At which pressure does the minimum direct gap of LaCuS2 (P2_1/c) reach 1.15 eV, within 0.02 eV? This is answered with PBEsol calculations in VASP. The accessible settings are limited to 0, 4, 8 and 16 GPa, and no intermediate values can be run.

The search starts at 0 GPa, which gives 1.21 eV. With the first run at the end of the available range and its result too high, all remaining candidates lie on one side. 4 GPa is tried next and gives 1.16 eV. This is within the tolerance of the target, and the search ends.